Goal: find, among 10 films that contain oxygen, a crystal whose electron affinity is 4.3 eV within 0.2 eV. Calculations use AM05 in SIESTA 5.4.2, one candidate at a time. From earlier runs, the mean nearest-neighbour distance of each candidate is as follows.

```
candidate,crystal structure,film,mean nearest-neighbour distance (Å)
HfO2(110),I4_1/amd,7.1 Å,1.98
RbLaO2(11-20),R-3m,5.6 Å,2.45
Ta2O5(010),Cmmm,6.6 Å,1.92
CsClO3(11-20),R3m,12.7 Å,1.86
Ga2O3(100),–,"12 Å, Ga at the surface",1.88
LaLuO3(11-20),P3m1,5.6 Å,2.17
ZnO(10-10),–,"8 Å, O at the surface",1.91
Ta2ZnO6(001),P4_2/mnm,9.2 Å,1.87
AgAsO2(001),C2,18.9 Å,1.92
Cu2O(111),Pn-3m,9.8 Å,1.84
```

Guiding the choice: in earlier results for films that contain oxygen, those with a larger mean nearest-neighbour distance mostly had a smaller electron affinity. For HfO2(110), the first candidate, the calculated electron affinity is 2.2 eV. Too low. Next is Cu2O(111), which has a smaller mean nearest-neighbour distance (1.84 Å), giving 4.3 eV. Found it. This crystal meets the tolerance after two runs.